### Mean nearest-neighbour distance across crystals that contain selenium

Search among 13 crystals that contain selenium for one with a mean nearest-neighbour distance of 3.134 Å, with a tolerance of 0.020 Å. The mean nearest-neighbour distance of each candidate is calculated in turn, with PET-MAD-S 1.6 in UPET.

For guidance, the table gives the known mean atomic mass of every candidate.

\begin{tabular}{lrr}
\hline
candidate & structure & mean atomic mass (u) \\
\hline
Mg2Zn3Te4Se & Imm2 & 83.41 \\
Sn3Te2Se & C2/m & 115.05 \\
SrSn2PbSe6 & Imm2 & 100.61 \\
MgCuSe2 & Pmn2\_1 & 61.45 \\
LaSeBr & Pnma & 99.26 \\
K2ZnSiSe4 & I-4 & 60.94 \\
NaBiSe2 & R-3m & 97.48 \\
ZnW6SiSe6 & P-6 & 119.31 \\
Mg6TeSe3S2 & Pm & 47.87 \\
CsSbSe2 & P2/c & 103.15 \\
RuTeSe & Pmn2\_1 & 102.55 \\
Pb2TeSe & Cm & 155.24 \\
Zn2PbSeS2 & P3m1 & 80.18 \\
\hline
\end{tabular}

Guiding the choice: in earlier results for crystals that contain selenium, those with a higher mean atomic mass mostly had a larger mean nearest-neighbour distance.

The search starts with RuTeSe, whose mean nearest-neighbour distance comes out at 2.521 Å. Since this falls short, a candidate with a higher mean atomic mass is chosen: Pb2TeSe (155.24 u), which returns 3.145 Å. This is the crystal we were looking for, so the search stops here.